Which of these 16 films with (010) faces has a minimum direct gap of 3.435 eV, within 0.100 eV? The minimum direct gap is calculated for one candidate at a time with PBEsol in VASP. Earlier calculations give the mean nearest-neighbour distance for each candidate:

<table>
<tr><th>candidate</th><th>crystal structure</th><th>film</th><th>mean nearest-neighbour distance (Å)</th></tr>
<tr><td>Na2SO4(010)</td><td>Fddd</td><td>12.2 Å</td><td>1.72</td></tr>
<tr><td>Mg2SnO4(010)</td><td>Pbam</td><td>9.8 Å</td><td>1.97</td></tr>
<tr><td>Al3InBi3As(010)</td><td>Cm</td><td>4.4 Å</td><td>2.60</td></tr>
<tr><td>Ga3InAs2P2(010)</td><td>Cm</td><td>10.0 Å</td><td>2.39</td></tr>
<tr><td>TiSiO4(010)</td><td>Pmc2_1</td><td>15.3 Å</td><td>1.66</td></tr>
<tr><td>Sc3Al2N5(010)</td><td>Immm</td><td>8.8 Å</td><td>2.10</td></tr>
<tr><td>Li2TiO3(010)</td><td>C2/c</td><td>4.3 Å</td><td>1.90</td></tr>
<tr><td>TiSnO4(010)</td><td>Cmmm</td><td>6.7 Å</td><td>1.95</td></tr>
<tr><td>MgCd2S3(010)</td><td>Imm2</td><td>18.4 Å</td><td>2.46</td></tr>
<tr><td>Al2GaInSb2P2(010)</td><td>Cm</td><td>10.4 Å</td><td>2.46</td></tr>
<tr><td>Mg5ZnO6(010)</td><td>Cmmm</td><td>19.0 Å</td><td>2.10</td></tr>
<tr><td>Sc4InN5(010)</td><td>Immm</td><td>4.5 Å</td><td>2.15</td></tr>
<tr><td>AlIn2Sb3(010)</td><td>Imm2</td><td>20.3 Å</td><td>2.72</td></tr>
<tr><td>Sc3AlN4(010)</td><td>C2/m</td><td>4.6 Å</td><td>2.01</td></tr>
<tr><td>Al3Ga2As3P2(010)</td><td>Cm</td><td>4.0 Å</td><td>2.33</td></tr>
<tr><td>Li2ScBiS4(010)</td><td>C2/m</td><td>5.7 Å</td><td>2.47</td></tr>
</table>

For films with (010) faces, the mean nearest-neighbour distance and the minimum direct gap have mostly moved in opposite directions in earlier results. So we pick candidates with that in mind.

1. For Al3InBi3As(010), the first candidate, the calculation gives 1.414 eV.
2. The result is too low. We move to Mg5ZnO6(010), whose mean nearest-neighbour distance is smaller at 2.10 Å, and get 3.463 eV.

This crystal meets the target, and we stop.